## Searching films that contain cobalt for a target surface energy

To find a crystal with a surface energy of 2.140 J/m² (tolerance 0.040 J/m²) among 12 films that contain cobalt, we calculated candidates individually with r2SCAN in VASP.

As a starting point, the following table gives the mean nearest-neighbour distance of each candidate from earlier calculations.

\begin{tabular}{lrrr}
\hline
candidate & crystal structure & film & mean nearest-neighbour distance (Å) \\
\hline
TiCoBi(110) & half-Heusler & 10.5 Å & 2.4741 \\
Co2NiSi6(11-20) & P-3m1 & 7.5 Å & 2.2917 \\
Al2CoNi(110) & P4/mmm & 8.0 Å & 2.4160 \\
TiAl2Co(11-20) & R3m & 4.3 Å & 2.4050 \\
Co2SiGe(001) & P2\_1 & 17.9 Å & 2.2974 \\
CoNiSiGe(010) & Pmc2\_1 & 17.5 Å & 2.2705 \\
Ta2CoO6(001) & P4\_2/mnm & 4.5 Å & 1.8677 \\
CoNiB2(001) & P2\_1/m & 10.7 Å & 1.9179 \\
CoPtO2(11-20) & R-3m & 7.0 Å & 1.9044 \\
CoP(100) & Pnma & 7.5 Å & 2.1767 \\
TiCoSiGe(100) & Pmn2\_1 & 7.6 Å & 2.3693 \\
TiCoSi4(010) & Amm2 & 6.9 Å & 2.3426 \\
\hline
\end{tabular}

Among films that contain cobalt, a larger mean nearest-neighbour distance has mostly gone with a lower surface energy in earlier results. The search was guided by this relation.

For TiCoSiGe(100), the first candidate, the calculated surface energy is 1.487 J/m².

The result falls short of the target. Moving to a smaller mean nearest-neighbour distance, we calculated CoP(100) (2.1767 Å) and obtained 2.234 J/m².

Following the linear estimate of about 2.2009 Å for the mean nearest-neighbour distance, the next candidate was CoNiSiGe(010) (2.2705 Å), which yields 2.156 J/m².

No other candidates were needed, because this crystal meets the target of 2.140 J/m² within the tolerance.